Search of crystals of space group Amm2 for a given volume per atom

Goal: among 15 crystals of space group Amm2, find one with a volume per atom of 11.57 Å³, within 0.80 Å³. Volume per atom is calculated one candidate at a time with PBE in VASP 6.6.1.

Candidates with their known mean atomic mass:

| candidate | mean atomic mass (u) |
|---|---|
| CaMg6V | 29.61 |
| SrLaMg6 | 46.55 |
| Ta2NbO4 | 74.11 |
| Al6W | 49.39 |
| AlH5 | 5.34 |
| BiN | 111.49 |
| Bi2CS3 | 87.69 |
| CdHg3Se4 | 128.76 |
| Li2AlO2 | 14.57 |
| LiH5 | 2.00 |
| Ga3BAs4 | 64.96 |
| Mo2C3 | 45.59 |
| GaSeF | 55.90 |
| Ga3InAs4 | 77.96 |
| MgO | 20.15 |

The choice follows a trend seen before in crystals of space group Amm2. A higher mean atomic mass there mostly means a larger volume per atom. CaMg6V is run first and gives 23.83 Å³. The result is above target, so AlH5, with a lower mean atomic mass of 5.34 u, is next. It gives 8.57 Å³. Linear estimate: mean atomic mass near 10.11 u. Li2AlO2, at 14.57 u, is nearest among those left and gives 11.18 Å³. This crystal meets the target within tolerance. The search stops here.